Search over biaxial strain in the (001) plane for SiGeSn2O8 (P2/m). Goal: volume per atom = 10.77 Å³ within 0.02 Å³. Runs: PBEsol, VASP. Runs are available only at 0, +1.5, +3 and +4.5 %.

Run 1, at 0 %: 10.37 Å³. Because stretching a crystal usually gives it more volume, a value that is too low calls for a step toward +1.5 %. Run at +1.5 %: 10.50 Å³. From a linear fit to the last two runs, target near +4.6 %. Closest setting +4.5 % gives 10.77 Å³. The result is close enough to 10.77 Å³. Search ends.